Using PET-OMAD-S in UPET, runs at several settings of pressure are made until the lattice parameter c of Al2SiO5 (P-1) lies within 0.004 Å of 7.867 Å. Runs can be done only at 0, 1.5, 3 and 4.5 GPa.

Run one is made at 0 GPa and gives 7.875 Å. Known from physics: pressure usually shortens the lattice parameters. With the current value too high, the search moves to 1.5 GPa and obtains 7.854 Å. The target of 7.867 Å lies between the results for 0 GPa and 1.5 GPa, which are neighbouring settings, but neither result is within the tolerance. The closest is 0 GPa, with 7.875 Å. A straight line between the two results reaches the target at about 0.6 GPa.